The aim is to find the strain along [001] under uniaxial stress at which the volume per atom of CaCoNiP2 (I-4m2) equals 13.95 Å³ to within 0.01 Å³. Calculations were performed with PBEsol in GPAW 26.7.0. The computed settings are restricted to 0, +1.2, +2.4 and +3.6 %.

The search starts at 0 %, with a result of 13.78 Å³.

Because stretching a crystal usually gives it more volume and the present value is too low, setting +2.4 % was taken next. It gave 13.95 Å³. The result at +2.4 %, 13.95 Å³, lies within the tolerance, so the search ends after two runs.